**Searching among crystals that contain fluorine for a target volume per atom**

Which of these 12 crystals that contain fluorine has a volume per atom of 15.522 Å³, within 0.700 Å³? We calculate the volume per atom with PBE in GPAW 26.7.0, one candidate at a time.

The table below lists the mean atomic mass of each candidate, which is already known.

| candidate | structure | mean atomic mass (u) |
|---|---|---|
| CoNiCl2F2 | Cmmm | 38 |
| Cs4HCl2F | Cmmm | 78 |
| SrMgF4 | P4/mmm | 31 |
| NaAuF4 | I4/mcm | 49 |
| Cs4TlF5 | C2/m | 83 |
| Mg3NF3 | Pm-3m | 21 |
| LiMgAlF6 | P312 | 19 |
| Ba2HCl2F | P-4m2 | 61 |
| KMg2ScF8 | Cm | 24 |
| KMgF3 | cubic perovskite | 24 |
| CuSnPF | P4/mmm | 58 |
| Tl3BiF6 | Fm-3m | 94 |

Among crystals that contain fluorine, a higher mean atomic mass has mostly gone with a larger volume per atom in earlier results. This tells us where to look first. We begin with Cs4HCl2F, which gives 34.553 Å³. Too high. We therefore choose LiMgAlF6, with a lower mean atomic mass of 19 u, and obtain 10.341 Å³. The linear estimate gives a mean atomic mass of about 32 u. The nearest candidate left is SrMgF4, whose mean atomic mass is 31 u, and its result is 13.534 Å³. A linear estimate from the last two results points to a mean atomic mass near 38 u. The closest remaining candidate is CoNiCl2F2 (38 u), which gives 15.248 Å³. This crystal is the one we were looking for, since its result lies within the tolerance of the target.